## Matching a target uniaxial stress in Mo4Se7S (Pm) by varying the strain along [100] under uniaxial stress

For Mo4Se7S (Pm), a uniaxial stress of -3.2 GPa is wanted, within 0.4 GPa. The strain along [100] under uniaxial stress that gives it is found from PET-MAD-S 1.6+D3(BJ) calculations in UPET 0.3.1. Calculations can be carried out at -2.4, -1.2, +1.2 and +2.4 %, and at no other settings.

At +1.2 %, a first value of 1.9 GPa is obtained. The present value is too high. The side to search is set by a known relation: more stretching needs more tensile stress. Accordingly -1.2 % is used. It yields -2.0 GPa. The last two runs are joined by a straight line. It meets the target at about -1.9 %. At -2.4 %, the nearest setting, -4.0 GPa is found. Between -2.4 % and -1.2 %, no further settings are available. The target of -3.2 GPa falls between their results, but neither is within the tolerance. The closer value, -4.0 GPa, is given by -2.4 %. By a straight line between the two results, the target would be reached at about -1.9 %.